For GeO2 (rutile), I'm looking for the strain along [110] under uniaxial stress that gives a density of 6.016 g/cm³ ± 0.010 g/cm³, using r2SCAN-L in VASP. For this check, the available settings are -2, -1, 0, +1 and +2 %, so the answer has to come from one of those.

Run 1 at 0 % comes out at 6.117 g/cm³. Stretching a crystal usually lowers its density. Given that the value is too high, +2 % is the sensible next setting, and it gives 6.020 g/cm³. Good enough. The search ends here, after two runs in total.